Finding the biaxial strain in the (001) plane that gives YSc3In2N6 (Amm2) a chosen volume per atom

The task is to find the biaxial strain in the (001) plane that brings the volume per atom of YSc3In2N6 (Amm2) to 11.841 Å³, within 0.020 Å³. Each run is a PBEsol calculation in VASP. Runs are available only at -3.6, -2.4, -1.2 and 0 %.

First run: at 0 %, the result is 12.242 Å³. So far the value is too high. We know that stretching a crystal usually gives it more volume. The search therefore moves to -1.2 %. The result is 12.067 Å³. By a linear estimate, the target lies at about -2.7 %. The nearest setting available is -2.4 %, which yields 11.917 Å³. The direction was correct. The step was too short. At -3.6 %, further along, the value is 11.834 Å³. The result is close enough to 11.841 Å³. The search is complete after four runs. To hit exactly 11.841 Å³, interpolation suggests a setting of about -3.50 %.

All runs so far are collected below in the order in which they were carried out.

| strain (%) | volume per atom (Å³) |
|---|---|
| 0 | 12.242 |
| -1.2 | 12.067 |
| -2.4 | 11.917 |
| -3.6 | 11.834 |